**Which of the crystals of space group Cm that contain phosphorus has the wanted band gap**

Here is a search problem. Which of these 11 crystals of space group Cm that contain phosphorus has a band gap of 0.44 eV to within 0.04 eV? We answer it with VASP at the LDA level, one candidate after another. The structures used here were relaxed beforehand with PBEsol. To guide the choice, we use the mean atomic mass, which is known for all candidates:

```
candidate,mean atomic mass (u)
Nb3AsP2,69.26
Al5BP6,27.63
In5BP6,64.23
Al6As5P,47.29
AlGaIn2P4,56.28
Al2In6SbAsP6,70.34
Al4SbAs2P,51.31
Ga5BP6,45.44
Ga6Sb2As3P,76.47
In6Sb2As3P,99.02
AlIn4As2P3,72.90
```

For crystals of space group Cm that contain phosphorus, earlier results show the mean atomic mass and the band gap mostly moving in opposite directions, so a higher mean atomic mass suggests a smaller band gap. That guides our choice.

First up is Ga5BP6, with a result of 1.05 eV.

Since the result exceeds the target, the next candidate has a higher mean atomic mass. This is Al2In6SbAsP6 (70.34 u), which gives 0.43 eV.

So this crystal is the one we were looking for.